# Finding the biaxial strain in the (100) plane at which Si3Ge3N8 (Pm) has the desired minimum direct gap

The aim is to find the biaxial strain in the (100) plane at which the minimum direct gap of Si3Ge3N8 (Pm) comes to 3.38 eV, within 0.01 eV. Calculations with PBEsol in Quantum ESPRESSO 7.5 are used for this. The runs are restricted to the settings -1.5, -1, -0.5 and 0 %. Intermediate values cannot be computed.

At 0 %, the first calculation yields 3.34 eV.

The first value, obtained at the extreme setting, falls short of the target. Only one side is left open, and the next run, with -0.5 %, gives 3.37 eV. This agrees with the target of 3.38 eV within the tolerance. The search stops.